Calculations with Quantum ESPRESSO at the PBE level are used to find the biaxial strain in the (001) plane at which CsBr (rock salt) has a volume per atom of 47.9 Å³ ± 0.2 Å³. The permitted settings are -4.5, -3, -1.5 and 0 %. No other values can be requested.

The search starts at 0 %, which gives 50.4 Å³. Value so far: too high. Physically, stretching a crystal usually gives it more volume. The search therefore moves to −1.5 %, with the result 49.1 Å³. A linear estimate based on the last two runs gives −2.9 %. The closest available setting is −3 %. It yields 47.9 Å³. That lies within the tolerance, so no further runs are made.

The runs described above are listed below in the order in which they were made.

```
strain (%)  volume per atom (Å³)
0                           50.4
−1.5                        49.1
−3                          47.9
```